### A target bulk modulus among crystals of space group Pm that contain selenium

The task: find, among 16 crystals of space group Pm that contain selenium, a crystal whose bulk modulus is 53.92 GPa within 1.00 GPa. We run SevenNet-l3i5 in SevenNet, one candidate at a time.

Here is the mean nearest-neighbour distance of each candidate, as found in earlier calculations.

| candidate | mean nearest-neighbour distance (Å) |
|---|---|
| Zn2Pb2Se3S | 2.5497 |
| Zn7HgSeS7 | 2.3807 |
| Cd4Fe2Te3Se3 | 2.6286 |
| Zn7HgSe7S | 2.4685 |
| Ge3SnTe2Se2 | 2.7527 |
| Mg3PbTe2Se2 | 2.7205 |
| BaZnSeO | 2.2805 |
| ZnCd3Te2SeS | 2.6013 |
| MgZn7Se8 | 2.4923 |
| Cd3HgSeS3 | 2.5939 |
| ZnCd5Se5S | 2.5976 |
| Ga3In3TeSe5 | 2.8300 |
| BaMgSeO | 2.2984 |
| Zn6Be2TeSeS6 | 2.3218 |
| Zn4TeSeS2 | 2.4282 |
| Zn7HgSe8 | 2.5002 |

In earlier results for crystals of space group Pm that contain selenium, the bulk modulus was mostly lower where the mean nearest-neighbour distance was larger. This tells us which candidate to try next.

Starting with Ge3SnTe2Se2, we get 30.51 GPa. Too low, which points to a smaller mean nearest-neighbour distance. Zn7HgSeS7, at 2.3807 Å, gives 63.47 GPa. A linear estimate through the last two points suggests a mean nearest-neighbour distance near 2.4885 Å. MgZn7Se8, with 2.4923 Å, is the nearest candidate left, and it gives 54.48 GPa. This is the crystal we were after, found after three runs.